Matching a wanted volume per atom within a set of crystals that contain cobalt

The target is a volume per atom of 8.97 Å³, within 0.10 Å³. There are 11 crystals that contain cobalt to choose from. Each is calculated in turn with PBE in Quantum ESPRESSO.

For each candidate, the known mean atomic mass is shown in the table.

| candidate | structure | mean atomic mass (u) |
|---|---|---|
| Zr4Co4Sb3P | P-43m | 83.07 |
| CoRuSi2 | P4mm | 54.04 |
| FeCoPt | P3m1 | 103.29 |
| Co3Ni2Ag | P-3m1 | 67.01 |
| CoCu2Ag3 | P4mm | 84.94 |
| TiCo4W | F-43m | 77.91 |
| Li2CoRhO4 | C2/m | 29.96 |
| CoPtSeO | R3m | 87.25 |
| Co2NiCu | R-3m | 60.03 |
| Co4GeBi | P-6m2 | 86.22 |
| CoNiCuIr | Pmm2 | 93.35 |

Earlier results for crystals that contain cobalt show a trend. Those with a higher mean atomic mass mostly have a larger volume per atom. We use this to guide the choice.

1. The first candidate is Co2NiCu. Its volume per atom comes out at 11.14 Å³.
2. The result is above the target. The next choice is Li2CoRhO4, with a lower mean atomic mass of 29.96 u. It gives 8.93 Å³.

This matches the target of 8.97 Å³. The search stops with this crystal.